The biaxial strain in the (0001) plane that gives LiCuBi2S6 (R3) a chosen mean nearest-neighbour distance

At what biaxial strain in the (0001) plane does LiCuBi2S6 (R3) have a mean nearest-neighbour distance of 2.455 Å, within 0.002 Å? PBEsol runs in VASP 6.6.1 are used to find out. The available settings are -1.2, 0, +1.2 and +2.4 %, and nothing in between can be run.

At 0 %, the first result is 2.439 Å. Current value: too low. It is known that stretching a crystal usually moves its atoms apart. Accordingly, +1.2 % comes next and gives 2.449 Å. The last two results, joined by a straight line, point to about +1.9 %. At +2.4 %, the closest setting, the value is 2.459 Å. With +1.2 % and +2.4 % adjacent and the target of 2.455 Å between their results, the search can go no further. Each misses the tolerance. The closer one is +2.4 %, giving 2.459 Å. A line through both results meets the target at about +1.9 %.